### On the biaxial strain in the (0001) plane required for a prescribed mean nearest-neighbour distance of Mg6Cd2Se3S5 (P3m1)

At which biaxial strain in the (0001) plane does the mean nearest-neighbour distance of Mg6Cd2Se3S5 (P3m1) come to 2.4895 Å, within 0.0010 Å? This is determined from PBEsol calculations carried out in VASP. The set of settings at which runs are possible is limited to -1.5, 0, +1.5 and +3 %.

The search begins at 0 %, where the value is 2.4825 Å. The current value is too low. It is known that stretching a crystal usually moves its atoms apart. The search therefore moves to +3 %, which yields 2.4965 Å. A linear estimate from the last two runs gives about +1.5 %. Since +1.5 % is the nearest available setting, it is used next, yielding 2.4895 Å. This value meets the target of 2.4895 Å within the tolerance, and no further run is needed.